This workflow searches 11 crystals that contain gallium for one whose formation energy equals -1.13 eV/atom to within 0.05 eV/atom, calculating candidates one after another with PBEsol in VASP. For each candidate, the volume per atom is known from previous calculations. The values are as follows.

| candidate | volume per atom (Å³) |
|---|---|
| VGaS2 (R-3m) | 17.038 |
| Y3Al2GaN6 (P3m1) | 14.206 |
| Ga6CoCu (P-6m2) | 15.228 |
| ZnAlGa3CdO8 (R3m) | 10.741 |
| TaGaN2O (C2/m) | 11.988 |
| Ga5Sb4N (Imm2) | 24.232 |
| GaIn4Sb5 (I-4) | 33.347 |
| YSc3Ga3In2Sb9 (P31m) | 25.489 |
| Al4Ga2AsP5 (Cm) | 20.743 |
| AlGa2InSb4 (Pm) | 30.217 |
| GaIn3Te3Se (Immm) | 27.049 |

For crystals that contain gallium, a larger volume per atom has mostly been found together with a higher formation energy in earlier results. The search uses this to decide which candidate to calculate next. Starting the search, AlGa2InSb4 is calculated first and gives -0.08 eV/atom. This is too high, so the next candidate should have a smaller volume per atom. The choice is VGaS2, whose volume per atom is 17.038 Å³, and it gives -0.72 eV/atom. With the last result too high, TaGaN2O is chosen next for its smaller volume per atom of 11.988 Å³. Its calculation gives -1.14 eV/atom. This crystal satisfies the target within the tolerance, which ends the search after three runs.